For GeTe (R3m), the aim is to locate the strain along [1-100] under uniaxial stress at which the band gap equals 0.238 eV within 0.020 eV. The runs below were done with r2SCAN in VASP 6.6.1. For this question the available runs cover -3, -2, -1 and 0 % only.

A first calculation at 0 % returns 0.590 eV. Too high at the extreme setting, so the next run moves inward. At −1 % the result is 0.485 eV.

A linear estimate from the last two results puts the target near −3.4 %, so the next run is at −3 %, the closest setting available, and gives 0.249 eV. The result lies within the allowed deviation from the target, so the search ends after three runs.